The search looked for a bulk modulus of 250 GPa, within 7 GPa, among 15 crystals that contain carbon. Each candidate was calculated in turn in the unnamed code at the PBE level.

Values of formation energy from earlier calculations were available for all candidates and are given below.

| candidate | structure | formation energy (eV/atom) |
|---|---|---|
| SiGe2Pb3C6 | P31m | 0.974 |
| GePb3C2 | I-4m2 | 1.144 |
| Si4Ge4SnC | Imm2 | 0.247 |
| TiZnSeC | R3m | -0.024 |
| Si3PbC4 | P3m1 | 0.365 |
| Sc2Ni3Ru3C2 | P-4m2 | -0.303 |
| Zr3Hf2NbC3N3 | P31m | -1.141 |
| NbSiC2 | P3m1 | 0.001 |
| Hf3CN2 | I4/mmm | -1.486 |
| SiC | P6_3mc | -0.272 |
| LaC2 | I4/mmm | -0.253 |
| Al2CS | R3m | -0.480 |
| Zr6CN3 | R3 | -1.238 |
| Si3GeSnC3 | P3m1 | 0.393 |
| SnC | P6_3mc | 0.750 |

In earlier results for crystals that contain carbon, those with a higher formation energy tended to have a lower bulk modulus. Candidates were chosen with this in mind.

1. The search began with Si3GeSnC3, which gave 129 GPa.
2. Too low. The search moved to a lower formation energy and chose Zr3Hf2NbC3N3, at -1.141 eV/atom, which gave 239 GPa.
3. A linear estimate from the last two results placed the target near a formation energy of -1.294 eV/atom. The closest candidate left was Zr6CN3, with -1.238 eV/atom, which gave 191 GPa.
4. For Zr6CN3, the result departed from the target in spite of its formation energy, so the rule of thumb did not fully hold. A candidate with a lower formation energy was needed because the result was too low. Hf3CN2, with -1.486 eV/atom, gave 253 GPa.

This was the crystal sought, and the search ended after four runs.